The question is which of 11 crystals of space group Fm-3m that contain hydrogen has a bulk modulus of 25.93 GPa, within 2.00 GPa. The bulk modulus is calculated for one candidate at a time with MACE-MPA-0 in MACE 0.3.16. The volume per atom of each candidate is known from earlier calculations and is listed below.

```
candidate  volume per atom (Å³)
Ca2OsH6                   10.64
K2PtH6                    14.99
Cs2KScH6                  20.37
Ca2RuH6                   10.54
FePb2H6                   10.94
Cs2ScInH6                 19.22
Ca2FeH6                    9.39
Cs2PtH6                   20.05
BaCaLi2H6                 11.47
Na2PtH6                   11.06
Rb2PtH6                   16.98
```

For crystals of space group Fm-3m that contain hydrogen, the bulk modulus is mostly lower where the volume per atom is larger, according to earlier results. This relation informs the selection.

The first candidate is FePb2H6, with a calculated bulk modulus of 58.74 GPa. Since the value exceeds the target, the next candidate should have a larger volume per atom. The calculation for Cs2ScInH6, whose volume per atom is 19.22 Å³, gives 26.30 GPa. This satisfies the tolerance, so the crystal is the one sought. The search required two runs in total.